The aim here is to find the biaxial strain in the (100) plane at which the band gap of Al2Ga2SnO8 (C2/m) reaches 3.425 eV, to within 0.020 eV. This was done with calculations using r2SCAN+D3(BJ) in the unnamed plane-wave code. Prior to the calculations reported here, each structure was relaxed with r2SCAN. The calculations were limited to the settings -1, 0, +1 and +2 %. Any answer therefore refers to one of these values rather than to a point in between.

At 0 %, the first calculation gives 3.725 eV. The value is above the target, but with only one result the direction is unclear, so I tried -1 % next, which gives 3.861 eV. A linear estimate from the last two runs puts the target at roughly +2.2 %, so the next run was at +2 %, the closest setting available. It gives 3.435 eV. The result is within the tolerance of the target, so the search finished after three runs.